Screening Debye temperatures of crystals that contain silicon

Using PET-OMAD-S in UPET, candidates from 11 crystals that contain silicon are calculated one after the other until one has a Debye temperature within 10 K of 548 K. Known volumes per atom of the candidates, taken from earlier calculations:

```
candidate,structure,volume per atom (Å³)
Si3Sn7,Imm2,23.88
SiO2,I-42d,15.24
W3Si5Ge,Cm,13.63
Si3Ge,P-3m1,20.59
SiSn8C,Imm2,28.64
HfWSi,Ima2,16.02
Si4Ge3Sn,P-43m,22.56
TiNiSi,Pnma,12.81
CaMgSi,P4/nmm,22.71
Ti3MoSi2C6,C2,12.01
HfSiC2,P-4m2,12.92
```

Guiding the choice: in earlier results for crystals that contain silicon, those with a larger volume per atom mostly had a lower Debye temperature.

1. A first calculation on CaMgSi returns 475 K.
2. Below target, so the next pick is Si3Ge, whose volume per atom, 20.59 Å³, is smaller. Result: 470 K.
3. Against expectation, Si3Ge lands further from the target. Clearly volume per atom is not the only factor, and the search continues. With the value too low, HfWSi comes next for its smaller volume per atom of 16.02 Å³, and it gives 346 K.
4. Moving on, since the result for HfWSi went away from the target and does not fit the tendency. The volume per atom does not settle everything. With the value too low, Ti3MoSi2C6 comes next for its smaller volume per atom of 12.01 Å³, and it gives 555 K.

Close enough to 548 K. This crystal is the one, found after four runs.